The thickness of a hydrogen-capped film with (110) faces is sought at which the band gap of SiSn (zinc blende) reaches 2.32 eV, within 0.07 eV. This is answered by calculations with GLLB-SC in GPAW. Before these calculations, the structures had been relaxed with PBE. Calculations can be carried out at 4.3, 6.4, 8.6 and 10.7 Å, and at no other settings.

At 4.3 Å, a first value of 3.00 eV is obtained. Too high a value was returned by the first run. That run had been made at an extreme setting. For this reason the remaining candidates all lie on one side, and 6.4 Å is taken next. The result is 2.32 eV. The target of 2.32 eV is therefore reached within the tolerance. The search stops here.